Objective: find the pressure at which the band gap of MgSiO3 (Cmcm) reaches 5.35 eV within 0.01 eV. Each run is an LDA calculation in ABINIT. The crystal structures were relaxed beforehand with HSE06. Runs are available only at the following settings: 0, 1.5, 3 and 4.5 GPa.

The initial calculation at 0 GPa yields 5.18 eV. The first run used a setting at one end of the available range and gave a value below the target. Only settings on one side remain. The next run uses 3 GPa and gives 5.35 eV. The search is terminated: the tolerance is satisfied after two runs.